Finding the strain along [001] under uniaxial stress that gives MoSi2 (I4/mmm) a wanted volume per atom

For MoSi2 (I4/mmm), we search for the strain along [001] under uniaxial stress that yields a volume per atom of 13.41 Å³, allowing a deviation of 0.02 Å³. Each trial is a calculation with PBE in CP2K 2026.2. For this question we are restricted to runs at -2.4, -1.2, 0, +1.2 and +2.4 %.

Starting at 0 %, we obtain 13.63 Å³. The result up to this point is too high. It is known that stretching a crystal usually gives it more volume, so the setting has to be shifted accordingly, and with -2.4 % the calculation gives 13.41 Å³. This meets the target of 13.41 Å³ within the tolerance, and so the search is finished.